The question is at which strain along [0001] under uniaxial stress the density of GaInO3 (P6_3/mmc) reaches 6.448 g/cm³, within 0.004 g/cm³. Calculations with PET-OMat-S in UPET answer it. Runs are available only at the following settings: -1.6, -0.8, 0, +0.8 and +1.6 %.

Starting at +0.8 % gives a value of 6.406 g/cm³. It is known that stretching a crystal usually lowers its density. The value reached so far is too low. The next run therefore uses 0 %. Its result is 6.429 g/cm³. Drawing a straight line through the last two results gives about -0.66 %. The closest setting available is -0.8 %. It yields 6.447 g/cm³. The tolerance is met. The search is complete after three runs.